The question here is which of 10 crystals of space group Pmmm has a density of states near the Fermi level of 0.35 states/eV per atom, within 0.03 states/eV per atom, where the density of states near the Fermi level is calculated with r2SCAN+rVV10 in VASP one candidate at a time. Before these calculations, all structures were relaxed with PBE. We already have the mean atomic mass for all candidates, and it is listed here.

| candidate | mean atomic mass (u) |
|---|---|
| NbAlB4 | 27 |
| Cu3TeC | 66 |
| MnZnNi2 | 59 |
| ZrAlB4 | 27 |
| FeCoNiPt | 92 |
| MnFeNiPt | 91 |
| Ta2Co3Ru3 | 105 |
| HfAlB4 | 41 |
| Co2NiPd | 71 |
| Cu3SeC | 56 |

For crystals of space group Pmmm, earlier results suggest that the mean atomic mass and the density of states near the Fermi level mostly rise together, so those with a higher mean atomic mass tend to have a higher density of states near the Fermi level. This guides the choice.

For Cu3TeC, the first candidate, the calculation yields 0.67 states/eV per atom. The target lies below this value. The next crystal should have a lower mean atomic mass, and NbAlB4, at 27 u, is chosen. Its result is 0.20 states/eV per atom. Fitting a straight line through the two most recent results gives a mean atomic mass of about 39 u, and the nearest remaining candidate, HfAlB4 at 41 u, yields 0.13 states/eV per atom. For HfAlB4 the result went away from the target despite its mean atomic mass, a reminder that the rule of thumb is only rough. The search continues. Because the result is too low, we choose MnZnNi2 next, whose mean atomic mass of 59 u is higher. Its value is 0.36 states/eV per atom. This is the crystal we were looking for, so the search ends here, after four runs.